Which of 14 crystals that contain tin has a volume per atom of 11.108 Å³, within 0.600 Å³? To answer this, the volume per atom was calculated for one candidate at a time with PBE in VASP 6.6.1. The mean atomic mass is already known for every candidate and is listed below.

| candidate | structure | mean atomic mass (u) |
|---|---|---|
| GaPt6Sn | P4/mmm | 169.86 |
| FeNi2Sn7 | Fmm2 | 100.42 |
| In3Sn2 | C2/m | 116.38 |
| Zn2Co3Sn | P-3m1 | 71.04 |
| Sc2GeSnTe5 | Cm | 102.14 |
| K2SnAs2S6 | P-3 | 49.01 |
| NiPdSn2 | P-3m1 | 100.63 |
| GeSnO4 | Pnc2 | 42.56 |
| AuPt3Sn2Bi2 | P3m1 | 179.70 |
| VTlSnC | P3m1 | 96.51 |
| Pd6SiGeSn | P-6 | 95.33 |
| NiCuPdSn | F-43m | 86.84 |
| Sr2TiSnO6 | R-3m | 43.78 |
| BaSnO3 | cubic perovskite | 60.81 |

For crystals that contain tin, earlier results indicate that the volume per atom is mostly larger where the mean atomic mass is higher. This relation was used to choose candidates.

Calculation starts with NiPdSn2, which gives 19.121 Å³. Too high. A crystal with a lower mean atomic mass is chosen, Sr2TiSnO6 (43.78 u), and gives 13.064 Å³. As the value is above the target, GeSnO4 is chosen next for its lower mean atomic mass of 42.56 u, and it gives 10.962 Å³. This crystal is therefore the one sought, and the search ends here.